At which biaxial strain in the (001) plane does BaTiO3 (I4/m) have an in-plane stress of −1.082 GPa, within 0.200 GPa? This is determined with PET-OMat-S calculations in UPET 0.3.1. Permitted settings for the runs are -2, -1, +1 and +2 %. Intermediate values are not available.

Starting at +1 % gives 0.875 GPa. The value is too high. Since more stretching needs more tensile stress, the next run uses −1 %, which gives −1.026 GPa. That meets the target within the tolerance. The search stops here after two runs.